We want the pressure at which MgH2O2 (P-3m1) has a volume per atom of 7.36 Å³, give or take 0.03 Å³. I used r2SCAN+D3(BJ) in VASP to find it. I can only run it at 0, 1.5, 3 and 6 GPa.

I started at 1.5 GPa. That gives 7.52 Å³. The current value is too high. The relevant fact here is that pressure lowers the volume per atom. Following it, the next setting is 6 GPa. That run gives 7.13 Å³. From the last two runs, a linear estimate gives about 3.3 GPa. The closest available choice is 3 GPa. The result there is 7.38 Å³. This one is within the tolerance. The search is finished.